Adjusting pressure to reach a set volume per atom for MnAl2CoPt4 (R-3m)

At which pressure does the volume per atom of MnAl2CoPt4 (R-3m) come to 13.64 Å³, within 0.04 Å³? This is determined by calculations with PBEsol in VASP. No settings other than 0, 5, 10 and 15 GPa can be run.

Run 1 at 0 GPa: 13.95 Å³. Status: the value is too high. It is known that pressure lowers the volume per atom. Setting 5 GPa lies on the side this indicates, and its result is 13.63 Å³.

That meets the target of 13.64 Å³ within the set tolerance, so no further runs are needed. From the runs, the setting for exactly 13.64 Å³ is estimated by interpolation at about 4.84 GPa.